We sought, among 10 silver-doped crystals, a crystal with a change in volume per atom of 0.456 %, within 0.100 %. The change in volume per atom was calculated for one candidate at a time with MACE-MPA-0 in MACE 0.3.16.

The following table lists, for each candidate, the distance to the site's neighbours established in earlier calculations.

| candidate | crystal structure | defect | mean distance to neighbours (Å) |
|---|---|---|---|
| SrLi4S2Br2 | P4/mmm | Ag-doped, cell of 36 atoms | 2.3991 |
| In2Au | antifluorite | Ag-doped, cell of 24 atoms | 2.8992 |
| Mg2Cd4SeS5 | P3m1 | Ag-doped, cell of 36 atoms | 2.6155 |
| Fe3Ni | Fm-3m | Ag-doped, cell of 32 atoms | 2.5779 |
| LiIn2Ru | Heusler | Ag-doped, cell of 32 atoms | 2.7937 |
| Al2O3 | R-3c | Ag-doped, cell of 70 atoms | 2.1782 |
| MgNi4O8 | R-3m | Ag-doped, cell of 26 atoms | 2.1105 |
| Mg2Si | antifluorite | Ag-doped, cell of 48 atoms | 2.7676 |
| Al2Pt | antifluorite | Ag-doped, cell of 24 atoms | 2.6696 |
| TiPt3 | Cu3Au type | Ag-doped, cell of 32 atoms | 2.8042 |

Earlier results for silver-doped crystals show that those with a larger distance to the site's neighbours mostly have a smaller change in volume per atom, and this trend was used to guide the choice of candidates.

The first calculation, for Ag-doped Mg2Si, yields a change in volume per atom of −0.439 %.

Being below the target, this result points to a smaller distance to the site's neighbours. Ag-doped Mg2Cd4SeS5, with 2.6155 Å, was therefore calculated next and gives 0.438 %.

This is the crystal sought, identified after two runs.